Searching crystals of space group I-4 for a target formation energy

This search goes through 11 crystals of space group I-4 one at a time, calculating the formation energy with LDA in Quantum ESPRESSO, until one reaches -1.2745 eV/atom within 0.0400 eV/atom.

The table gives the mean nearest-neighbour distance of each candidate, taken from earlier calculations.

| candidate | mean nearest-neighbour distance (Å) |
|---|---|
| HfSi5N8 | 1.7428 |
| In2CdTe4 | 2.7816 |
| AlInHgSe4 | 2.4542 |
| ZnAl2Se4 | 2.3943 |
| ZnAlGaSe4 | 2.3955 |
| AlInAg2Te4 | 2.6629 |
| LiAgB2S4 | 2.0467 |
| SrCaTiPtO6 | 2.0336 |
| AlCu2BSe4 | 2.1774 |
| Ca2TiGeN4 | 1.9934 |
| In2HgSe4 | 2.5895 |

For crystals of space group I-4, earlier results show that a larger mean nearest-neighbour distance mostly goes with a higher formation energy. The choice of candidate follows this.

The search starts with AlInHgSe4, giving -0.5435 eV/atom. Above the target, hence a smaller mean nearest-neighbour distance: AlCu2BSe4, with 2.1774 Å, gives -0.3574 eV/atom. For AlCu2BSe4 the value went the wrong way despite the rule of thumb, which shows that the mean nearest-neighbour distance does not decide everything. We carried on. Since the value is too high, the next candidate is Ca2TiGeN4, with a smaller mean nearest-neighbour distance of 1.9934 Å. Its result is -1.2873 eV/atom. Ca2TiGeN4 meets the target with -1.2873 eV/atom, after three runs.